This section describes a search: at which biaxial strain in the (0001) plane does the band gap of WSe2 (P6_3/mmc) come to 1.405 eV, within 0.030 eV? The calculations were done with r2SCANh, using VASP. The crystal structures had been relaxed with r2SCAN+D3(BJ) before these calculations. Only the settings 0, +0.75, +1.5 and +2.25 % can be computed, and the search is restricted to these values.

A first run at 0 % yields 1.527 eV. Because the first run already sat at the end of the range and came out too high, every remaining setting lies on one side of it. We therefore continued with +1.5 % and obtained 1.469 eV. We moved in the right direction, but not far enough. The next run is at +2.25 %, further on, and gives 1.321 eV. No setting reaches the target of 1.405 eV within the tolerance. The neighbouring settings +1.5 % and +2.25 % give results on either side of it, but neither is close enough. The closest is +1.5 %, with 1.469 eV. A straight line between the two results reaches the target at about +1.82 %.